The question considered is which share of Ta replaced by Nb brings the volume per atom of Ta2O5 (Pbam) to 18.050 Å³, with a tolerance of 0.007 Å³. It is answered by BLYP calculations in SIESTA 5.4.2. The search is restricted to the computed settings, namely 0, 25, 50, 75 and 100 %.

The run at 100 %, the first of the series, gives 18.115 Å³. A value that is too high at the outermost setting leaves only one direction open. This was the outcome of the first run, and the search continued with 50 %, which gave 18.033 Å³.

Since the target falls between the values at 50 % and 100 %, 75 % is chosen next, yielding 18.068 Å³. Between the adjacent settings 50 % and 75 % the result passes 18.050 Å³, but neither setting gives a value within the tolerance. The best available is 50 %, which gives 18.033 Å³. Interpolating linearly between the two suggests that the target would be reached near 62 %.

The table below summarises the runs described above, listed in the sequence in which they were made.

| share replaced (%) | volume per atom (Å³) |
|---|---|
| 100 | 18.115 |
| 50 | 18.033 |
| 75 | 18.068 |